Calculations with r2SCAN+D3(BJ) in VASP 6.6.1 are used to find which of 13 crystals that contain aluminium has a longitudinal speed of sound of 4.866 km/s to within 0.100 km/s, treating one candidate at a time.

Values of the volume per atom from earlier calculations are available for all candidates and are collected below.

\begin{tabular}{lr}
\hline
candidate & volume per atom (Å³) \\
\hline
Al3GaSb2P2 (P-4m2) & 24.171 \\
Al3Sb2P (Imm2) & 25.798 \\
InAlSb2 (P3m1) & 31.764 \\
AlGaIn2As4 (Pmm2) & 25.148 \\
Al4SbAs3 (P-43m) & 24.120 \\
Al3GaSb2As2 (Amm2) & 25.642 \\
AlGaIn2N4 (P-42m) & 12.980 \\
Al4As3P (P-43m) & 21.951 \\
AlP (Pa-3) & 18.581 \\
AlSb (zinc blende) & 29.135 \\
AlP (zinc blende) & 20.233 \\
Al2Au (antifluorite) & 17.788 \\
Al4Ga2Sb3As2P (Pm) & 25.161 \\
\hline
\end{tabular}

In earlier results for crystals that contain aluminium, the volumes per atom and longitudinal speeds of sound mostly move in opposite directions: a larger volume per atom goes with a lower longitudinal speed of sound. The search draws on this.

1. The first calculation concerns AlP (Pa-3). Its longitudinal speed of sound comes out at 8.088 km/s.
2. To bring the result down, a candidate with a larger volume per atom is needed. The next calculation is for InAlSb2, with a volume per atom of 31.764 Å³, and gives 4.161 km/s.
3. Joining the last two results by a straight line places the target near a volume per atom of 29.397 Å³. Among the candidates left, AlSb (29.135 Å³) is the closest, and its calculation yields 4.888 km/s.

This satisfies the tolerance, so the crystal is the one sought. The search required three runs in total.